The task is to find, among 9 crystals that contain magnesium, a crystal with a volume per atom of 14.287 Å³, within 0.300 Å³. Candidates are calculated one after another with PBE in Quantum ESPRESSO. The mean atomic mass is already known for each candidate and is listed below.

\begin{tabular}{lr}
\hline
candidate & mean atomic mass (u) \\
\hline
Mg6CdFeO8 (P4/mmm) & 28 \\
Mg2Sn (P6\_3/mmc) & 56 \\
La2MgCrO6 (R-3) & 45 \\
MgScAu6 (P-6m2) & 156 \\
MgSiN2 (Pna2\_1) & 20 \\
MgMnO3 (cubic perovskite) & 25 \\
MgCd2GeO4 (Amm2) & 48 \\
Mg3ZnO4 (P-43m) & 25 \\
MgAu2SiO4 (P-3m1) & 64 \\
\hline
\end{tabular}

Since earlier results for crystals that contain magnesium show that a higher mean atomic mass mostly comes with a larger volume per atom, the candidates are chosen with this in mind. For Mg6CdFeO8, taken first, the result is 10.410 Å³. Since the value lies below the target, Mg2Sn follows, with its higher mean atomic mass of 56 u. It yields 23.129 Å³. A straight line through the last two results puts the target at a mean atomic mass of about 37 u. Of the remaining candidates, La2MgCrO6 comes nearest (45 u), and it gives 11.998 Å³. The last two results indicate, by a linear estimate, a mean atomic mass of roughly 47 u. Among those left, MgCd2GeO4 with 48 u is nearest, and its result is 14.366 Å³. Since this is within the tolerance, this crystal is the one that was looked for.